We sought the biaxial strain in the (100) plane at which the strain normal to the plane of WMo2 (Fmmm) reached 1.99 % to within 0.30 %, using CHGNet 0.3.0 calculations in the chgnet package. The search was limited to the settings for which runs were possible, namely -2, -1, +1 and +2 %.

Starting at +1 %, we obtained −1.52 %. The result so far was too low. It is known that a crystal that is stretched in a plane usually gets thinner across it, so −2 % was chosen next and gave 2.88 %. Following a straight line through the previous two runs to about −1.4 %, we ran at the nearest setting, −1 %, and obtained 1.46 %. No setting met the tolerance. The target of 1.99 % lay between the results for −2 % and −1 %, which are neighbouring settings, but neither was close enough. The closest was −1 %, at 1.46 %, and a straight line between the two results reached the target at about −1.4 %.

For reference, the table gives every run in the order it was made.

| strain (%) | normal strain (%) |
|---|---|
| 1 | −1.52 |
| −2 | 2.88 |
| −1 | 1.46 |